Which of the crystals that contain hydrogen meets a target Debye temperature

To find a Debye temperature of 349.3 K, within 10.0 K, among 9 crystals that contain hydrogen, we evaluate the candidates one at a time with PBE in CP2K.

The following table reports the volume per atom of each candidate as known from earlier calculations.

```json
[
  {"candidate": "ScH2", "structure": "fluorite", "volume per atom (Å³)": 9.0},
  {"candidate": "SrCaH4", "structure": "P4/nmm", "volume per atom (Å³)": 15.3},
  {"candidate": "BaLiH3", "structure": "cubic perovskite", "volume per atom (Å³)": 13.1},
  {"candidate": "SrScGeH", "structure": "P-6m2", "volume per atom (Å³)": 21.5},
  {"candidate": "Sr2AsH", "structure": "P4/mmm", "volume per atom (Å³)": 27.1},
  {"candidate": "SrH2", "structure": "fluorite", "volume per atom (Å³)": 16.9},
  {"candidate": "SrCaH4", "structure": "P4/mmm", "volume per atom (Å³)": 15.3},
  {"candidate": "LuH2", "structure": "fluorite", "volume per atom (Å³)": 10.5},
  {"candidate": "LiSrH3", "structure": "cubic perovskite", "volume per atom (Å³)": 11.2}
]
```

For crystals that contain hydrogen, earlier results link a larger volume per atom to a lower Debye temperature in most cases, and the search relies on this link.

1. We begin with SrCaH4 (P4/mmm) and obtain 454.5 K.
2. That is too high, so the next candidate has a larger volume per atom: SrH2, at 16.9 Å³. It gives 380.8 K.
3. Too high, so we pick a crystal with a larger volume per atom. The choice is SrScGeH, at 21.5 Å³, which gives 312.2 K.

No untried candidate has a volume per atom between 16.9 Å³ and 21.5 Å³, the range in which the results so far and the guiding rule place the wanted crystal. The search therefore ends here, after three runs. It comes closest to the target of 349.3 K with SrH2, at 380.8 K.